The target is a minimum direct gap of 4.11 eV for AlGaO3 (R3c), within 0.03 eV. The setting to vary is biaxial strain in the (0001) plane. Each run uses PBEsol in VASP. The settings at which a calculation may be performed are restricted to -1.2, 0, +1.2 and +2.4 %.

The first run is at 0 %. It gives 3.97 eV. This is too low. One run does not show which way to go. So the second run is at +1.2 %. It gives 3.77 eV. Draw a straight line through the last two results. It meets the target near −0.8 %. The closest setting is −1.2 %, which gives 4.12 eV. This is within the tolerance. The search ends here.